For Bi4Te3 (R-3m), the biaxial strain in the (0001) plane is changed until the in-plane stress comes to 0.8 GPa, within 0.2 GPa. Method: PBE. Program: VASP. Runs are available only at -3, -1.5, +1.5 and +3 %.

The first run is at −3 %. It gives −1.8 GPa. The value is too low, and more stretching needs more tensile stress. So −1.5 % comes next. It gives −0.9 GPa. A straight line through the last two runs reaches the target at about +1.3 %. The nearest setting available is +1.5 %. It gives 0.8 GPa. This is within the tolerance. The search ends.